### Finding the strain along [010] under uniaxial stress at which Cu2Au3Pd2Si3 (P2/m) reaches a target mean nearest-neighbour distance

The task is to tune the strain along [010] under uniaxial stress for Cu2Au3Pd2Si3 (P2/m) until its mean nearest-neighbour distance is 2.481 Å, give or take 0.001 Å. Each run is a MACE-MPA-0 calculation in MACE. Runs are possible only at -1.6, -0.8, 0, +0.8 and +1.6 %.

At -1.6 %, the first run gives 2.489 Å.

The first run used the setting at one end of the range, and its value came out too high. Only settings on one side remain, so 0 % is next. It gives 2.485 Å.

The last two runs define a straight line. It meets the target at roughly +1.60 %. At +1.6 %, the nearest setting, we get 2.481 Å.

Close enough. The search stops after three runs.